The aim is to find the share of Ge replaced by Ti at which GeO2 (P3_121) has a lattice parameter a of 5.736 Å, to within 0.030 Å. Calculations use PBE in ABINIT 10.8.3. We can run the calculation at 0, 33.3, 66.7 and 100 %, but not at any other setting.

At 66.7 %, the first result is 5.597 Å. This is too low, and one run does not show which way to go. A second run at 33.3 % gives 5.463 Å. Reversing direction, the run at 100 % returns 5.745 Å. At 100 % the result, 5.745 Å, is close enough to 5.736 Å. That ends the search after three runs. Between the calculated points, 5.736 Å itself would fall at roughly 98.0 %.